At what biaxial strain in the (001) plane does TiAlNi4 (F-43m) reach a density of 7.217 g/cm³, within 0.008 g/cm³? To find out, I run calculations with PBEsol in GPAW. The calculations can be set up at -2.4, -1.6, -0.8 and 0 %, and at no other settings.

At -1.6 % the result is 7.316 g/cm³. So far the result is too high. It is known that stretching a crystal usually lowers its density. That points to -0.8 % as the next setting, and it gives 7.264 g/cm³. The straight line through the two latest points crosses the target at roughly -0.08 %. At 0 %, the nearest setting, the value is 7.212 g/cm³. This meets the target of 7.217 g/cm³ within the tolerance, which ends the search.